Search for a target electron affinity among single layers that contain selenium

I go through 12 single layers that contain selenium one by one, calculating the electron affinity with PBE+D3(BJ) in GPAW, until one is within 0.06 eV of 4.87 eV. From earlier calculations I already have the band gap of each candidate:

```json
[
  {"candidate": "Pt5Se8S2", "band gap (eV)": 1.281},
  {"candidate": "Ga5InSe6", "band gap (eV)": 1.913},
  {"candidate": "ZrHf2Se3S3", "band gap (eV)": 0.664},
  {"candidate": "Ta2Se5", "band gap (eV)": 0.775},
  {"candidate": "Hf3TeSe5", "band gap (eV)": 0.321},
  {"candidate": "ZrHf3Se8", "band gap (eV)": 0.445},
  {"candidate": "Y2Se3", "band gap (eV)": 2.020},
  {"candidate": "W2Se3S", "band gap (eV)": 1.665},
  {"candidate": "Bi4Te3Se3", "band gap (eV)": 0.947},
  {"candidate": "WMo2Se6", "band gap (eV)": 1.547},
  {"candidate": "SrSbSe3", "band gap (eV)": 1.367},
  {"candidate": "Ga3TeSe2", "band gap (eV)": 1.796}
]
```

For single layers that contain selenium, earlier results suggest that the electron affinity is mostly smaller where the band gap is larger. I pick candidates on that basis.

1. Run 1 is WMo2Se6, giving 3.67 eV.
2. That is below the target. I move to a smaller band gap and take Hf3TeSe5 (0.321 eV), which gives 4.91 eV.

This is the crystal I was looking for, and the search ends after two runs.